This problem asks for the biaxial strain in the (001) plane that brings the mean nearest-neighbour distance of Fe2Ni5Pt (Cmmm) to 2.514 Å, within 0.001 Å. Each run is a CHGNet 0.3.0 calculation in the chgnet package. Only the settings 0, +0.5, +1 and +1.5 % are available for the runs.

The search begins at +1.5 %, where the result is 2.516 Å. It is known that stretching a crystal usually moves its atoms apart. As the value so far is too high, the next setting lies on the side this indicates, and the run at +1 % gives 2.514 Å. The target is thus met within the tolerance, and the search concludes after two runs.